**The biaxial strain in the (0001) plane at which SiGe (R-3m) reaches a target in-plane stress**

This section records a search for the biaxial strain in the (0001) plane that brings the in-plane stress of SiGe (R-3m) to 2.0 GPa, with a tolerance of 0.4 GPa. All runs use PBE in CP2K. Calculations are available only at the following settings: -2, -1, +1 and +2 %.

Starting at -2 %, the result is -4.0 GPa. The next run uses -1 % and gives -1.9 GPa. This choice follows from the value so far being too low, since more stretching needs more tensile stress. A linear estimate from the last two runs puts the target at about +0.9 %. The closest setting available is +1 %, and it gives 1.8 GPa. That is close enough to 2.0 GPa, and no further runs are made. In total three runs were needed.